# Finding a target density of states near the Fermi level among crystals that contain sodium

This section records a search among 9 crystals that contain sodium for one with a density of states near the Fermi level of 0.669 states/eV per atom, within 0.020 states/eV per atom. Each candidate was calculated in turn with LDA in CP2K.

For all candidates, the mean atomic mass was known beforehand. It is listed here.

| candidate | structure | mean atomic mass (u) |
|---|---|---|
| NaTiS2 | R-3m | 34 |
| NaLaNi4Si2 | P-6m2 | 57 |
| NaTiSe2 | R-3m | 57 |
| NaYNi4Si2 | P-6m2 | 50 |
| NaMoS3 | cubic perovskite | 43 |
| NaTiO2 | R-3m | 26 |
| Na6GeSe | P-6m2 | 36 |
| Na6SiSe | P-6m2 | 31 |
| NaMoO3 | R-3c | 33 |

Among crystals that contain sodium, earlier results show that those with a higher mean atomic mass mostly have a higher density of states near the Fermi level. I used this to guide the choice. I started with NaMoO3, which gives 0.214 states/eV per atom. Too low, so I looked for a higher mean atomic mass and took NaLaNi4Si2 (57 u). The result is 0.680 states/eV per atom. This crystal meets the target of 0.669 states/eV per atom, and I ended the search here.